The question is at which strain along [0001] under uniaxial stress the volume per atom of GaSb (wurtzite) reaches 29.815 Å³, within 0.010 Å³. Calculations with PBE in VASP answer it. Runs are available only at -1.5, -1, -0.5 and 0 %.

At 0 %, the first run gives 29.998 Å³.

The last result was too high. The next setting was chosen on the side indicated by a known effect. That effect is that stretching a crystal usually gives it more volume. With -0.5 %, the value is 29.898 Å³.

From a straight line through the last two runs, the target lies at about -0.91 %. At -1 %, the nearest setting, the result is 29.821 Å³.

This meets the target. At -1 %, the value is 29.821 Å³.